Find the biaxial strain in the (010) plane for which the density of YScSi2O7 (C2) is 3.68 g/cm³, to within 0.01 g/cm³. The density comes from PBEsol calculations in ABINIT 10.8.3. The available settings are 0, +1, +2 and +3 %. There are no runs at any other setting.

Starting point: 0 %, which gives 3.78 g/cm³. We know that stretching a crystal usually lowers its density. With the current value too high, that points to +2 %, and the run there gives 3.71 g/cm³. Draw a straight line through the last two points: it hits the target near +2.9 %. We take +3 %, the closest setting, and get 3.68 g/cm³. That meets the target of 3.68 g/cm³ within the tolerance, which ends the search.